Which pressure gives GaBSbAs (R3m) a volume per atom of 17.87 Å³, within 0.08 Å³? Calculations with LDA in VASP 6.6.1 will tell us. Before guessing, remember that the setting can only be 0, 2.5, 5 and 7.5 GPa, because those are the runs we are able to do.

We start at 0 GPa and get 19.11 Å³.

We are too high at this point. The physics helps here: pressure lowers the volume per atom. So we move to 5 GPa, and that gives 17.92 Å³.

That is within the tolerance, so we stop.